Among 12 crystals of three elements, is there one whose mean nearest-neighbour distance comes to 1.9004 Å, within 0.0500 Å? The mean nearest-neighbour distance of each candidate is worked out in turn, using PET-OMat-S in UPET.

For every candidate, the mean atomic mass is known in advance:

| candidate | mean atomic mass (u) |
|---|---|
| TiNiF6 (Fm-3m) | 28 |
| Ge2SnPb (R3m) | 118 |
| NiPtSi (half-Heusler) | 94 |
| Na2CdPb (F-43m) | 91 |
| Al3Ru3W2 (P-6m2) | 94 |
| CaLi2Ag3 (P-3m1) | 63 |
| CoAg2O2 (R-3m) | 61 |
| WSnO5 (Cc) | 55 |
| InAlSb2 (Cm) | 96 |
| GaBP2 (R3m) | 36 |
| SiPb3Se (P3m1) | 146 |
| Ba3Cd2Sb4 (C2/m) | 125 |

Previous results for crystals of three elements suggest a useful rule: where the mean atomic mass is higher, the mean nearest-neighbour distance is mostly larger too. The search makes use of this. The search opens with CaLi2Ag3, and the result is 2.7661 Å. Since the value is above the target, a crystal with a lower mean atomic mass comes next. GaBP2, whose mean atomic mass is 36 u, yields 2.0808 Å. Joining the last two results with a straight line gives a mean atomic mass of about 29 u for the target, and among the remaining crystals TiNiF6 (28 u) lies nearest. Its result is 1.9017 Å. This is the crystal being sought, so the search ends here.